The aim is to find the biaxial strain in the (010) plane at which Ga2B3N5 (Cm) has an in-plane stress of 5.22 GPa, within 1.00 GPa. Method: PET-MAD-S 1.6 in UPET 0.3.1. The search is limited to -1.5, -0.75, +0.75 and +1.5 %, as runs at other settings are not possible.

At +1.5 % the result is 10.18 GPa. So far the result is too high. Because more stretching needs more tensile stress, the search moves to -0.75 %, which gives -5.74 GPa.

The last two results, joined by a straight line, hit the target at about +0.80 %. A run at +0.75 %, the nearest setting, gives 5.18 GPa. This meets the target of 5.22 GPa within the tolerance, and the search ends after three runs.